We want to know at which biaxial strain in the (0001) plane the effective hole mass of Li2GeTeO6 (R3) comes to 2.269 mₑ, give or take 0.020 mₑ. The calculations were done with LAK in VASP 6.6.1. I should say that runs are possible at -1, 0, +1 and +2 % and at nothing in between.

I started at 0 %, which gave 2.112 mₑ. That is too low, and from one run alone it isn't clear which way to go, so the second run was at +2 %. It gave 2.462 mₑ. The linear estimate from the two latest runs is about +0.9 %. At +1 %, the nearest setting available, the result was 2.269 mₑ. This result is close enough to 2.269 mₑ, so no further runs are needed. The search took three runs in total.